# Finding the biaxial strain in the (001) plane at which CrWSi4 (Cmmm) reaches a given in-plane stress

The in-plane stress of CrWSi4 (Cmmm) depends on the biaxial strain in the (001) plane. We seek the setting that gives 8.487 GPa, within 0.900 GPa, using calculations with LDA in VASP 6.6.1. Only the settings -1.6, -0.8, +0.8 and +1.6 % may be used for runs. Intermediate values are not accessible.

At +0.8 %, the initial run gives 4.372 GPa. As the value found so far is too low and more stretching needs more tensile stress, the search continues with +1.6 %. The result at this setting is 8.353 GPa. This value is close enough to 8.487 GPa, and the search is complete after two runs.